Search over strain along [11-20] under uniaxial stress for a target minimum direct gap of MgZnGe2O6 (R3)

The question addressed is at which strain along [11-20] under uniaxial stress the minimum direct gap of MgZnGe2O6 (R3) reaches 2.891 eV, within 0.010 eV. This is answered by PBEsol calculations in VASP. Calculations can be carried out only at the following settings: -2.4, -1.2, 0, +1.2 and +2.4 %.

A first run was made at 0 %, giving 3.064 eV. A second run at +1.2 % was needed, because the value was too high and one run alone gives no direction. It yielded 2.985 eV. A straight line through the last two runs reaches the target at about +2.6 %. The nearest available setting, +2.4 %, was run next and gave 2.896 eV. This agrees with the target of 2.891 eV within the tolerance. The search is therefore completed, after three runs.

For reference, the runs are tabulated below in the sequence in which they were performed.

```json
[
  {"strain (%)": 0, "minimum direct gap (eV)": 3.064},
  {"strain (%)": 1.2, "minimum direct gap (eV)": 2.985},
  {"strain (%)": 2.4, "minimum direct gap (eV)": 2.896}
]
```